**Finding a crystal with a given change in volume per atom among chromium-doped crystals that contain tungsten**

The target is a change in volume per atom of -0.629 %, with a tolerance of 0.030 %. There are 12 chromium-doped crystals that contain tungsten to choose from. We calculate them one at a time, with PBEsol in the unnamed code. Here is a table of the distance to the site's neighbours for all candidates. The values come from earlier calculations.

```
candidate  crystal structure                      defect  mean distance to neighbours (Å)
Rh2WO6              P4_2/mnm  Cr-doped, cell of 36 atoms                             1.91
Ir3W                P6_3/mmc  Cr-doped, cell of 24 atoms                             2.71
W                      Pm-3n  Cr-doped, cell of 32 atoms                             2.77
Nb4WMo3               P4/mmm  Cr-doped, cell of 32 atoms                             2.74
W2C                    P-31m  Cr-doped, cell of 27 atoms                             2.01
Pt2WMo                  Pmm2  Cr-doped, cell of 32 atoms                             2.74
ReW6                    C2/m  Cr-doped, cell of 28 atoms                             2.69
W3Mo2N5                   Cm  Cr-doped, cell of 30 atoms                             2.18
WN                   WC type  Cr-doped, cell of 36 atoms                             2.19
W2B                   I4/mcm  Cr-doped, cell of 24 atoms                             2.71
W3Mo2                 I4/mmm  Cr-doped, cell of 25 atoms                             2.69
HfWN2                  P-6m2  Cr-doped, cell of 36 atoms                             2.14
```

Earlier work on chromium-doped crystals that contain tungsten gives us a hint. If the distance to the site's neighbours is larger, the change in volume per atom is mostly larger as well. We follow this hint when choosing. Our first choice is Cr-doped W3Mo2N5. For it we obtain -0.981 %. The value lies below the target. The next candidate should have a larger distance to the site's neighbours. Cr-doped ReW6 has 2.69 Å, and it gives -0.624 %. This crystal is the one we wanted. The search ends after two runs.